Matching a required density within crystals that contain aluminium

Which of 9 crystals that contain aluminium has a density of 3.3 g/cm³, within 0.2 g/cm³? We calculate the density one candidate at a time with PET-OMat-S in UPET. The table lists each candidate with its known mean atomic mass.

```
candidate,structure,mean atomic mass (u)
MnAl2Si,P6_3/mmc,34.2
AlB2N3,P3m1,15.1
Al2Cu3Ru3,R-3m,68.5
ScAl2BN4,Pm,20.7
AlFe3Mo3Ge,Pm,69.4
TiTaAlCo,Pmmm,78.7
Ti3V3Al2C4,P3m1,33.2
Al2GaSbAs2,P3m1,65.9
ZrHfTiAlN,Amm2,71.7
```

Among crystals that contain aluminium, previous calculations indicate that those with a higher mean atomic mass tend to have a higher density. The search uses this trend. For TiTaAlCo, the first candidate, the density comes out as 8.8 g/cm³. The value is too high. Next comes ScAl2BN4, with a lower mean atomic mass of 20.7 u, giving 3.3 g/cm³. No further candidates need to be examined, since this crystal meets the tolerance.